### Searching among crystals of space group Pmmm for a target density of states near the Fermi level

The target is a density of states near the Fermi level of 0.32 states/eV per atom, within 0.04 states/eV per atom, among 11 crystals of space group Pmmm. Calculations with PW91 in SIESTA were done for one candidate at a time. The following table shows the mean nearest-neighbour distance of each candidate, which was obtained in earlier calculations.

| candidate | mean nearest-neighbour distance (Å) |
|---|---|
| Co2NiIr | 2.4949 |
| Hf2SiGe | 2.7299 |
| Ni2CuIr | 2.5689 |
| V2SiGe | 2.5162 |
| FeCoNiPt | 2.5871 |
| Ta2SiGe | 2.6315 |
| Sc4AlInFe2 | 2.7860 |
| Sc4AlInIr2 | 2.8592 |
| TiTaAlCo | 2.6925 |
| Re7W | 2.7577 |
| Sc4AlInOs2 | 2.8442 |

For crystals of space group Pmmm, earlier results suggest that a larger mean nearest-neighbour distance usually goes with a lower density of states near the Fermi level. This trend helped to decide which candidate to try next.

The search started with FeCoNiPt, giving a density of states near the Fermi level of 0.74 states/eV per atom.

Since the result is too high, I moved to Hf2SiGe, whose mean nearest-neighbour distance is larger at 2.7299 Å, and this gives 0.44 states/eV per atom.

The last two results give a linear estimate of about 2.7870 Å for the mean nearest-neighbour distance. Among those left, Sc4AlInFe2 comes nearest at 2.7860 Å, and its result is 0.37 states/eV per atom.

A linear estimate based on the last two results suggests a mean nearest-neighbour distance of about 2.8261 Å. Of the remaining crystals, Sc4AlInOs2 (2.8442 Å) lies nearest to this, and its result is 0.33 states/eV per atom.

As this falls within the tolerance, this crystal is the one sought, and no further crystals were examined.